The objective is to find, among 11 crystals that contain sodium, a crystal whose formation energy is -0.620 eV/atom within 0.100 eV/atom. Each candidate is calculated separately with r2SCAN in VASP 6.6.1.

The following table summarises the mean nearest-neighbour distance of the candidates, taken from earlier calculations.

```
candidate     structure  mean nearest-neighbour distance (Å)
NaTaSO2          P4/mmm                                 2.23
Na2BiSbO6            R3                                 2.08
NaCrO2             R-3m                                 2.10
NaSbO3              R-3                                 2.05
NaLiTa2O6          Amm2                                 1.97
NaZnF3             Pnma                                 2.07
NaBiO2             R-3m                                 2.44
Na2AgSbBr6        Fm-3m                                 3.00
NaAlGe           P4/nmm                                 2.77
Na2HgSnTe2S2       Fmm2                                 2.61
Na2Pb7            P-3m1                                 3.34
```

For crystals that contain sodium, earlier results indicate that the formation energy is mostly higher where the mean nearest-neighbour distance is larger. This trend is used to select the next candidate. The search begins with NaAlGe. Its formation energy is calculated as -0.267 eV/atom. Since the result exceeds the target, the next candidate should have a smaller mean nearest-neighbour distance. This is Na2HgSnTe2S2 (2.61 Å), which gives -0.633 eV/atom. This is the crystal that was sought, and the search ends.